We have 15 crystals that contain nitrogen. We want one with a minimum direct gap of 1.65 eV, give or take 0.10 eV. Each candidate is calculated in turn, using revTPSS in VASP 6.6.1. All structures had already been relaxed with PBE. The calculations here used those structures.

We already know the mean atomic mass for every candidate. Here it is:

| candidate | structure | mean atomic mass (u) |
|---|---|---|
| ScAl2BN4 | Pm | 20.72 |
| Sc3InBN5 | R3m | 33.05 |
| AlGa2N3 | Imm2 | 34.74 |
| Hf3Si3N8 | Pm | 52.27 |
| YSc3InN5 | R3m | 40.86 |
| Sc4InB2N7 | Cm | 29.59 |
| Ge3N4 | I-43d | 39.13 |
| AlN | wurtzite | 20.49 |
| ScIn2BN4 | Pm | 42.68 |
| BaHfNCl | R3m | 91.32 |
| Ga3AlN4 | P3m1 | 36.52 |
| Sc3Al4InN8 | R-3m | 29.35 |
| Y2AlIn2N5 | Imm2 | 50.45 |
| Si3N4 | P6_3/m | 20.04 |
| ScGaN2 | Pmmn | 35.67 |

For crystals that contain nitrogen, past results show a trend. When the mean atomic mass is higher, the minimum direct gap is mostly smaller. We let this guide the search. We begin with Ga3AlN4. Its calculated minimum direct gap is 2.02 eV. Too high, so the next pick has a higher mean atomic mass. That is ScIn2BN4, at 42.68 u, and it comes out at 0.81 eV. Draw a straight line through the last two results. It puts the target at a mean atomic mass of about 38.40 u. Of the candidates left, Ge3N4 comes nearest, at 39.13 u. It gives 1.68 eV. This crystal is the one we were looking for.